In this example we ask which of 9 crystals that contain aluminium has a minimum direct gap of 3.4 eV, within 0.1 eV. The minimum direct gap is calculated for one candidate at a time, using r2SCAN in the unnamed plane-wave code. Before we begin, it is helpful to see the volume per atom of each candidate. The values in the table come from earlier calculations.

```
candidate          volume per atom (Å³)
AlInCu2O4 (C2/m)                  11.78
NbAlO4 (P-1)                      12.08
LaAl2BiO6 (R32)                   10.84
Al3In2P5 (Imm2)                   22.46
AlGa3Sb2As2 (Cm)                  25.81
YAlO3 (R-3c)                      10.09
AlGa2SbAs2 (P3m1)                 24.93
LiAlS2 (P6_3/mmc)                 19.48
Al2GaAs2P (P3m1)                  22.03
```

Earlier results for crystals that contain aluminium show that those with a larger volume per atom mostly have a smaller minimum direct gap. We use this trend to guide our choice. To begin with, we calculate AlGa3Sb2As2 and find a minimum direct gap of 0.6 eV. The result falls short of the target. Following the rule of thumb, we move to a smaller volume per atom and calculate NbAlO4, whose volume per atom is 12.08 Å³. The result is 3.4 eV. Since the value lies within the tolerance, this is the crystal we set out to find. In total the search required two runs.